Problem: at which strain along [001] under uniaxial stress does the volume per atom of BaO2 (I4/mmm) reach 15.88 Å³, to within 0.02 Å³? This is answered by calculations with PBEsol in SIESTA 5.4.2. Restrict the search to -3, -2, -1 and 0 %, since these are the only settings at which runs can be carried out.

We start at 0 % and obtain 16.08 Å³.
The value so far is too high. Since stretching a crystal usually gives it more volume, the next setting to try is -2 %, which gives 15.87 Å³.
This falls within the tolerance, which ends the search.
Interpolation between the runs puts the exact value of 15.88 Å³ at about -1.90 %.